Mean nearest-neighbour distance as a selection criterion within crystals that contain niobium

We searched 16 crystals that contain niobium for one with a mean nearest-neighbour distance of 2.6062 Å, to within 0.0200 Å. Candidates were calculated one after the other with WC in SIESTA.

The mean atomic mass of every candidate is known in advance and is listed below.

```
candidate               mean atomic mass (u)
Sr4HfTiNb2O12 (I4/mmm)                 47.73
NbMo3N4 (P2/m)                         54.60
Zr2NbN3 (P-3m1)                        52.90
NbO2 (I4_1/amd)                        41.63
Ta2NbC3 (P-3m1)                        81.81
ZrNb5N6 (Cmmm)                         53.32
Nb2AlC (R-3m)                          56.20
NbMoSi4 (Cmmm)                         50.20
TaNbN2 (P-3m1)                         75.47
TaNbGeSe (P1)                         106.36
TaNb2 (cubic Laves)                   122.25
K2TaNbSe6 (P4/mmm)                     82.59
Nb3V3Sn2 (R32)                         83.62
K2TaNbO6 (Fm-3m)                       44.80
Sr2NbSnO6 (P4/mmm)                     48.29
Hf3Nb2MoN6 (P-3m1)                     75.11
```

Earlier results for crystals that contain niobium show that those with a higher mean atomic mass mostly have a larger mean nearest-neighbour distance. We use this to guide the choice of candidates.

Starting with Ta2NbC3, we obtain a mean nearest-neighbour distance of 2.2195 Å. This is too low, so the next candidate should have a higher mean atomic mass. We chose TaNb2, with a mean atomic mass of 122.25 u, which gives 2.8388 Å. A straight line through the last two results puts the target at a mean atomic mass of about 107.06 u. Of the candidates left, TaNbGeSe comes nearest (106.36 u), and it gives 2.6152 Å. With this result, the crystal is identified after three runs.